The aim of this numerical experiment is to find the pressure at which the mean nearest-neighbour distance of Re (hcp) reaches 2.7100 Å, within 0.0020 Å, using PET-OMAD-S calculations in UPET. Runs are available at 0, 5, 10 and 15 GPa and at no other setting.

A first calculation at 0 GPa gives a value of 2.7306 Å.

As the current result is too high and pressure usually brings the atoms closer together, the search continues on the side this indicates, with 10 GPa. That run gives 2.7050 Å.

The target lies between the results at 0 GPa and 10 GPa, so the next run is made at 5 GPa, between these two settings. It gives 2.7168 Å.

No available setting meets the tolerance. The target of 2.7100 Å lies between the results for the neighbouring settings 5 GPa and 10 GPa, but neither comes close enough. The closer of the two is 10 GPa, with 2.7050 Å, and a straight line between the two results reaches the target at about 7.9 GPa.